Locating the target band gap in a screen of crystals that contain zirconium

Which of 12 crystals that contain zirconium has a band gap of 3.223 eV, within 0.200 eV? We calculate the band gap for one candidate at a time, with LDA in the unnamed plane-wave code.

For each candidate, the mean nearest-neighbour distance from earlier calculations is listed below.

| candidate | structure | mean nearest-neighbour distance (Å) |
|---|---|---|
| ZrHfO4 | I-4m2 | 2.0444 |
| ZrWS4 | P-6m2 | 2.4634 |
| BaZrO3 | cubic perovskite | 2.2454 |
| MgZrAl2O6 | R32 | 1.8890 |
| ZrTaSiN | R3m | 2.2940 |
| Zr2SN2 | P6_3/mmc | 2.2411 |
| ZrO2 | I4_1/amd | 2.0509 |
| ZrHfO4 | I4_1/a | 2.0542 |
| BaZrS3 | P6_3/mmc | 2.6875 |
| ZrSiGe2Se8 | C2/m | 2.4663 |
| ZrHf3O8 | Cmmm | 2.0675 |
| ZrReS4 | P-6m2 | 2.4529 |

For crystals that contain zirconium, earlier results link a larger mean nearest-neighbour distance mostly to a smaller band gap. The next candidate is chosen accordingly.

ZrO2 comes first and gives 3.908 eV. Too high. We move to a larger mean nearest-neighbour distance and take ZrHfO4 (I4_1/a) (2.0542 Å), which gives 4.186 eV. The result for ZrHfO4 (I4_1/a) moved away from the target, against the rule of thumb, so mean nearest-neighbour distance is not all that counts. The search continues. Since the value is too high, we pick BaZrO3, whose mean nearest-neighbour distance is larger at 2.2454 Å. The result is 3.198 eV. This crystal is therefore the one looked for. Search complete after three runs.